The ionisation energy of YSc2InN4 (I-4m2) is to be brought to 3.609 eV, within 0.008 eV, by adjusting the thickness of a film with (100) faces. All runs use PBEsol in Quantum ESPRESSO 7.5. Only the settings 4.6, 6.9, 9.2 and 11.5 Å are accessible to the calculations.

The first run, at 9.2 Å, gives 3.761 eV. Since the value is too high and the direction is not yet known, 4.6 Å is tried next. The result is 3.604 eV. This meets the target within the tolerance. The search concludes after two runs.